Finding the biaxial strain in the (001) plane that gives InBN2 (P-4m2) the density we want

For InBN2 (P-4m2), we look for the biaxial strain in the (001) plane that brings the density to 6.15 g/cm³, within 0.01 g/cm³. Each run uses PBE in CP2K. The settings we can actually compute are -1, -0.5, 0, +0.5 and +1 %, and that is the full list.

Our first try is at 0 %, and it comes out at 6.20 g/cm³. Right now we are too high. Here the physics helps: stretching a crystal usually lowers its density. That points us to +0.5 %, which gives 6.16 g/cm³. That is within the tolerance, so we stop here after two runs.